### Screening crystals of space group P4/mmm that contain oxygen by elastic constant C33

We look for the crystal among 13 crystals of space group P4/mmm that contain oxygen whose elastic constant C33 is 105 GPa, within 7 GPa, and calculate the elastic constant C33 of one candidate at a time with SevenNet-0 in SevenNet 0.13.0. The following table reports the formation energy of each candidate as known from earlier calculations.

| candidate | formation energy (eV/atom) |
|---|---|
| BaCaCd2O4 | −1.7494 |
| LaLuAl2O6 | −3.2522 |
| Ba2HgPdO4 | −1.5638 |
| Sr2TiNbO6 | −2.9867 |
| Ba2HfNbO6 | −3.0829 |
| ZrSnPb2O6 | −1.9146 |
| BaCaRu2O6 | −1.7248 |
| Ba2LiAlO4 | −2.4634 |
| Ca3MgO4 | −2.8457 |
| ZnCdSn2O4 | −0.8837 |
| Ba2NbSnO6 | −2.5198 |
| TiNbPb2O6 | −2.1486 |
| SrSnSO2 | −1.6275 |

The choice follows a trend from earlier results for crystals of space group P4/mmm that contain oxygen: those with a higher formation energy mostly have a lower elastic constant C33.

First in line is BaCaCd2O4, with a calculated elastic constant C33 of 119 GPa. To bring the result down, the next candidate is Ba2HgPdO4, whose formation energy of −1.5638 eV/atom is higher. It gives 109 GPa. With this result, the search has found the crystal it looks for.